We search 8 crystals of space group Pn-3m for one with a band gap of 0.38 eV, within 0.02 eV, computing candidates one by one with WC in FLEUR MaX-R8.1. Structural relaxation was done separately, with PBE. For guidance, the known mean atomic mass of every candidate is listed here.

```
candidate   mean atomic mass (u)
Mg3P2                         27
Ag2O                          77
V2CoNi3Sn2                    72
Mg3Sb2                        63
Cu2O                          48
Hg3Bi2                       204
Mg3As2                        45
Hg3As2                       150
```

Earlier results for crystals of space group Pn-3m show that those with a higher mean atomic mass mostly have a smaller band gap. This guides the choice of candidates.

We start with Ag2O, which gives 0.00 eV.

Since the result falls short, the next pick has a lower mean atomic mass: Mg3As2 at 45 u, yielding 0.46 eV.

The linear estimate from the last two results is a mean atomic mass of about 51 u. Cu2O, with 48 u, is nearest among those left and gives 0.44 eV.

Too high. Moving to a higher mean atomic mass, we try Mg3Sb2 (63 u) and get 0.38 eV.

This crystal is the one sought, so the search ends after four runs.